Finding the pressure that gives GaCuSe2 (I-42d) a chosen density

Calculations with PBEsol in GPAW are used to find out at which pressure the density of GaCuSe2 (I-42d) equals 6.0 g/cm³, within 0.1 g/cm³. Only the following settings are available for runs: 0, 2, 4 and 6 GPa.

The run at 2 GPa comes first and gives 5.7 g/cm³.

Here pressure raises the density. With the value so far too low, that places the next run at 6 GPa, and the result there is 6.0 g/cm³. That is within the tolerance, and the search is complete.